Among 8 crystals of four elements, we want the one that reaches an effective hole mass of 1.704 mₑ, within 0.050 mₑ. We compute the effective hole mass with PBEsol in the unnamed code, one crystal after another.

Here is the band gap for each candidate, taken from earlier calculations.

| candidate | structure | band gap (eV) |
|---|---|---|
| LuSc2AlO6 | P-6m2 | 3.46 |
| Mg2Pb2TeSe3 | R3m | 1.05 |
| LuScTa2O8 | Cm | 3.67 |
| ZnSi2SnO7 | C2 | 3.07 |
| Al2CuAgS4 | I-4 | 1.63 |
| ZnAl4As4Se | R3m | 1.37 |
| LiAgB2S4 | I-4 | 1.87 |
| LiSn2BiO6 | R3 | 2.00 |

Earlier results for crystals of four elements show that those with a larger band gap mostly have a larger effective hole mass. We use that to pick which candidate to try.

We try Mg2Pb2TeSe3 first and find 0.594 mₑ. Since we're below the target, we try LiSn2BiO6, with its larger band gap of 2.00 eV. It gives 1.677 mₑ. This crystal fits 1.704 mₑ, and the search ends here after two runs.